Goal for La2Se2S (P-6m2): find the biaxial strain in the (10-10) plane at which its in-plane stress reaches -1.28 GPa, within 0.20 GPa. We calculate this with r2SCAN in VASP. The available settings are limited to -2.4, -1.2, +1.2 and +2.4 %, and the answer must be sought among these.

Starting point +1.2 %, result 0.79 GPa. The value so far is too high. Since more stretching needs more tensile stress, the next run uses -2.4 %, which gives -1.79 GPa.

Drawing a straight line through the last two points puts the target near -1.7 %. So next is -1.2 %: -0.85 GPa. This search ends without a match. The target, -1.28 GPa, lies between the results of the neighbouring settings -2.4 % and -1.2 %, and neither is close enough. -1.2 % comes nearest, giving -0.85 GPa. A linear estimate puts -1.28 GPa at roughly -1.7 %.